At which thickness of a film with (100) faces does the minimum direct gap of SiO2 (rutile) come to 4.659 eV, within 0.006 eV? Calculations with WC, run in GPAW 26.7.0, are used to find out. Before these calculations, the structures had been relaxed using PBEsol. Calculations are available only at 4.2, 6.3, 8.4 and 10.5 Å.

The initial calculation, at 8.4 Å, returns 4.636 eV. This is too low, and a single run does not show which way to move, so a second run is made at 6.3 Å. It gives 4.655 eV. That is close enough to the target of 4.659 eV, and the search stops after two runs.